### Finding the strain along [0001] under uniaxial stress that gives Cs2O (R-3m) its target minimum direct gap

This memo tracks a search: for Cs2O (R-3m), what strain along [0001] under uniaxial stress brings the minimum direct gap to 2.270 eV within 0.006 eV? Each run uses HSE06@PBE in GPAW 26.7.0. The crystal structures had been relaxed beforehand with PBE. The choice is restricted to the settings we can actually run, which are -2, -1, 0, +1 and +2 %.

The first run, at 0 %, gives 2.318 eV. Too high so far. One run is not enough to know which way to go, so a second one at +1 % follows, giving 2.267 eV. Close enough to the target of 2.270 eV, so we are done after two runs.